We calculate the minimum direct gap of 10 crystals that contain arsenic one after another, with r2SCAN in the unnamed plane-wave code, until one lands within 0.200 eV of 4.818 eV. Each candidate already has a calculated volume per atom. The values are these:

| candidate | volume per atom (Å³) |
|---|---|
| Al4As2PN (Cm) | 18.51 |
| Al2GaIn2As5 (R3m) | 25.02 |
| Ga3AsP2O12 (C2) | 13.14 |
| Al2AsP (P-4m2) | 21.68 |
| TlAsF6 (R-3) | 15.15 |
| AlBAs2 (Cm) | 17.99 |
| B7Sb2As2P3 (R3m) | 14.04 |
| AlInBAs3 (Cm) | 21.06 |
| Ga7As6P (R3m) | 22.38 |
| AlBAs2 (Pmn2_1) | 17.97 |

In crystals that contain arsenic, a larger volume per atom usually comes with a smaller minimum direct gap, according to earlier results. The search relies on this. The search begins with AlBAs2 (Cm), whose minimum direct gap is 1.233 eV. The result stays under the target. The next candidate, Ga3AsP2O12, has a smaller volume per atom (13.14 Å³) and gives 4.747 eV. This is the crystal sought. The search takes two runs in all.